Step by step: choosing the biaxial strain in the plane normal to [001] for a wanted volume per atom in PtGe (Pnma)

Using PBE in the unnamed plane-wave code, we will search for the biaxial strain in the plane normal to [001] at which the volume per atom of PtGe (Pnma) comes to 17.23 Å³, allowing a deviation of 0.04 Å³. Before you choose, check which settings are available. The calculations exist only for -4.77, -3.85, -2.16, -1.42, -1.16, 0, +0.44, +1.4, +1.79 and +3.1 %.

The first calculation, at −4.77 %, gives 16.26 Å³.

So far the value is too low. Since stretching a crystal usually gives it more volume, the next setting should lie on the side this points to, so we try −2.16 %. It gives 16.56 Å³.

From the last two runs, a linear estimate puts the target at roughly +3.67 %. We take +3.1 %, the nearest available setting, and obtain 17.35 Å³.

Next, we draw a straight line through the last two points. It meets the target near +2.30 %, so we run at +1.79 %, the closest setting, and get 17.15 Å³.

At the end we have to accept that no setting fits. The target, 17.23 Å³, falls between the results for the neighbouring settings +1.79 % and +3.1 %, and neither is within the tolerance. Closest is +1.79 %, at 17.15 Å³. If we join the two results with a straight line, it crosses the target at about +2.31 %.